### Finding the biaxial strain in the (0001) plane at which Fe5Si3 (P6_3/mcm) reached a chosen net spin moment per atom

The question was at which biaxial strain in the (0001) plane Fe5Si3 (P6_3/mcm) would have a net spin moment per atom of 0.983 μB, to within 0.006 μB. Calculations with PBE in VASP were used to answer it. The only settings at which runs could be carried out were -2, -1, 0, +1 and +2 %.

The first run, at 0 %, gave 0.946 μB. The value was below the target. Since one run could not show the direction, a second run was made at -2 %, which gave 0.887 μB. A linear estimate based on the last two runs gave about +1.3 %. The run at the nearest available setting, +1 %, gave 0.979 μB. This result was close enough to the target of 0.983 μB, and the search was stopped after three runs.